To find a crystal among 12 crystals that contain ruthenium with a net spin moment per atom of 0.212 μB to within 0.030 μB, sequential optB88-vdW calculations were carried out in VASP. The geometries were taken from an earlier relaxation with PBE.

For each candidate, the density of states near the Fermi level had been obtained in earlier calculations. These values are shown below.

```
candidate	DOS within 0.2 eV of the Fermi level (states/eV per atom)
CoIrRu (Imm2)	1.2
LiLaRu2O6 (P4/mmm)	0.7
IrRu (CsCl type)	2.0
KLaRu2O6 (P4/mmm)	0.7
Sc2RuBiO6 (R3)	0.5
ZrRu2N3 (I4/mmm)	0.6
NaLaRu2O6 (P4/mmm)	0.7
MnCoRu2 (Imm2)	1.2
CoNi2Ru (F-43m)	1.6
La2AlRuO6 (C2/m)	0.5
Sr2TiRuO6 (P4/mmm)	0.4
NaLaRu2O6 (I-42m)	0.6
```

For crystals that contain ruthenium, earlier results indicated that the net spin moment per atom was mostly larger when the density of states near the Fermi level was higher. The choice of candidates followed this trend. We began with LiLaRu2O6, which gave 0.109 μB. The result fell short of the target, so a candidate with a higher density of states near the Fermi level was calculated next. For CoIrRu, with 1.2 states/eV per atom, the result was 0.197 μB. This crystal was therefore identified as the one sought, and the search ended after two runs.